The task is to find the pressure at which Si2Ge3Sn (P3m1) has a volume per atom of 24.2 Å³, within 0.1 Å³. The runs use PBE in CP2K 2026.2. The set of possible settings is fixed. It consists of 0, 1, 2 and 3 GPa.

Start at 3 GPa. Result: 23.5 Å³.

Because pressure lowers the volume per atom and the current value is too low, the next setting to try is 2 GPa. This yields 23.9 Å³.

By a linear estimate the target lies near 1.2 GPa. The nearest setting available is 1 GPa. Result: 24.2 Å³.

The result is close enough to the target 24.2 Å³. No further run is needed.